Uniaxial strain along z as a handle on the volume per atom of SiC (wurtzite)

For SiC (wurtzite), the task is to tune the uniaxial strain along z until the volume per atom is 10.59 Å³ to within 0.02 Å³. The calculations were done with PBEsol in the unnamed plane-wave code. We can only run at 0, +0.6, +1.8, +2.4 and +3 %, which means the closest match among those is the best we can report.

I started at 0 % and got 10.34 Å³. The current value is too low, and stretching a crystal usually gives it more volume. That makes +0.6 % the sensible next step. It gave 10.40 Å³. Going by a straight line through the previous two points, the target should be near +2.50 %. At +2.4 %, the nearest setting on offer, the result is 10.59 Å³. This one is inside the tolerance, which ends the search.